## Screening crystals that contain arsenic for a target band gap

This section searches 12 crystals that contain arsenic for a band gap of 3.438 eV, with a tolerance of 0.100 eV. The band gap is calculated for each candidate in turn, with HSE06 in the unnamed plane-wave code. All structures used here had previously been relaxed with PBEsol. The candidates and their known mean atomic mass are as follows:

```json
[
  {"candidate": "VNiAsO6", "structure": "Cc", "mean atomic mass (u)": 31.17},
  {"candidate": "In2AsP", "structure": "R3m", "mean atomic mass (u)": 83.88},
  {"candidate": "Ga2AsP", "structure": "P3m1", "mean atomic mass (u)": 61.34},
  {"candidate": "BiSbAs2O8", "structure": "Pm", "mean atomic mass (u)": 50.71},
  {"candidate": "Al2Ga2SbAs3", "structure": "Amm2", "mean atomic mass (u)": 67.49},
  {"candidate": "SrNiWAs2", "structure": "I-4m2", "mean atomic mass (u)": 96.00},
  {"candidate": "GaIn5SbAs5", "structure": "P3m1", "mean atomic mass (u)": 95.02},
  {"candidate": "AlInBAs3", "structure": "Imm2", "mean atomic mass (u)": 62.90},
  {"candidate": "B4SbAsP2", "structure": "Cm", "mean atomic mass (u)": 37.73},
  {"candidate": "YAlAsN", "structure": "P3m1", "mean atomic mass (u)": 51.20},
  {"candidate": "GaAlAs2", "structure": "P3m1", "mean atomic mass (u)": 61.64},
  {"candidate": "In2SbAs", "structure": "P-4m2", "mean atomic mass (u)": 106.58}
]
```

Among crystals that contain arsenic, a higher mean atomic mass has mostly gone with a smaller band gap in earlier results, and the search uses this as a guide. First, GaAlAs2 is calculated. Its band gap is 1.617 eV. Too low, so VNiAsO6 is tried next, with a lower mean atomic mass of 31.17 u. Its result is 3.478 eV. Since the value is within the tolerance, this crystal is the answer, and no further crystals need to be checked.